The aim here is to find the thickness of a film with (11-20) faces at which the work function of TaS (WC type) comes to 3.27 eV, within 0.01 eV. Each step is a BLYP calculation run in SIESTA. Before these calculations, the structures were relaxed using PBE, which is not the method used for the values here. Calculations are available only at 4.9, 6.5, 8.2 and 9.8 Å, so the answer has to be one of these settings.

The first run, at 9.8 Å, gives 3.50 eV. Too high at the outermost setting: the remaining candidates all lie on one side. Moving to 6.5 Å, we obtain 3.43 eV. Moving in the same direction again, to 4.9 Å, gives 3.27 eV. This lies within the tolerance, so 3.27 eV counts as reached after three runs in total.

The complete sequence of runs is set out in the following table.

| thickness (Å) | work function (eV) |
|---|---|
| 9.8 | 3.50 |
| 6.5 | 3.43 |
| 4.9 | 3.27 |